Among 12 crystals of three elements, we look for one with an effective hole mass of 0.30 mₑ, to within 0.06 mₑ. Each candidate is calculated in turn with LDA, using SIESTA. The crystal structures were relaxed beforehand with r2SCAN. From earlier calculations we already know the minimum direct gap of every candidate. They are collected here.

```
candidate  structure  minimum direct gap (eV)
Zr3TiO8         Pmm2                     2.78
Ga4GeO8         C2/m                     2.15
Si6SnC7          R3m                     2.35
ScInO3      P6_3/mmc                     2.30
K3SbCl6        Fm-3m                     3.21
Si2PN3          P2_1                     2.33
Zn2SeS            Cm                     1.67
Al4GaP5         Imm2                     1.48
Al2SbAs         Pmm2                     0.91
ZrSnO3          P4mm                     2.08
Si2BP          I-42d                     0.30
Ga6As5P         P3m1                     0.53
```

We are guided by earlier results for crystals of three elements, in which those with a larger minimum direct gap mostly show a larger effective hole mass.

The first candidate is Zr3TiO8, and its effective hole mass comes out as 1.59 mₑ. The result exceeds the target. Next comes Al4GaP5, with a smaller minimum direct gap of 1.48 eV, and it gives 0.31 mₑ. With this crystal the target of 0.30 mₑ is met, and the search ends after two runs.